The band gap of SnPbO2 (P4mm) is to be brought to 0.502 eV, within 0.004 eV, by choosing the strain along [110] under uniaxial stress. Each run is an LDA calculation in SIESTA. Only 0, +0.5, +1 and +1.5 % may be used as settings for the runs.

Starting at 0 %, the calculation gives 0.419 eV. Since the first run was already at an end of the range and came out too low, all remaining settings lie on one side. +0.5 % is next and gives 0.447 eV.

A linear estimate from the last two runs puts the target near +1.48 %. We take the closest setting, +1.5 %, and obtain 0.502 eV. The result agrees with the target of 0.502 eV within the tolerance, so no further runs are needed.